Screening crystals that contain titanium for a target value of the density

Using LDA in VASP, the density is calculated for one candidate after another, in order to find which of 11 crystals that contain titanium reaches 5.39 g/cm³ within 0.20 g/cm³. The following table gives the mean atomic mass of all candidates, as known beforehand.

```
candidate           mean atomic mass (u)
SrTiO3 (R3m)                       36.70
TiCrPb2O6 (P4/mmm)                 61.03
ZrTiSi4 (Pmmn)                     41.91
TiMoSi2 (R-3m)                     50.00
TiSnPb2O6 (P4/mmm)                 67.70
PbTiO3 (R3m)                       60.61
Ti8CN3 (C222)                      36.41
TiNbSi4 (Amm2)                     42.19
Ba2TiVS6 (P-3m1)                   56.58
Hf2Ti2CN (I-4m2)                   79.79
CaTi2PbO6 (I-42m)                  43.90
```

Since earlier results for crystals that contain titanium show that a higher mean atomic mass mostly accompanies a higher density, this relation serves as a guide in choosing among the candidates. For TiCrPb2O6, the first candidate, the calculation gives 8.95 g/cm³. As the value exceeds the target, the next candidate should have a lower mean atomic mass. This is SrTiO3, at 36.70 u, which gives 5.28 g/cm³. As this agrees with the target value of 5.39 g/cm³ within the tolerance, this crystal is the one sought.